We want the transverse strain of W3Mo5N8 (C2/m) to come to 0.538 %, give or take 0.050 %, and we look for the strain along [001] under uniaxial stress that does this. Each run is a PBEsol calculation in the unnamed code. Only -2, -1, +1 and +2 % can be chosen as settings for a run.

The starting run at -1 % comes out at 0.258 %. The value so far is too low. Since a crystal that is stretched in one direction usually shrinks across it, the next run uses -2 %, which gives 0.507 %. Since this lies within the tolerance, we stop here.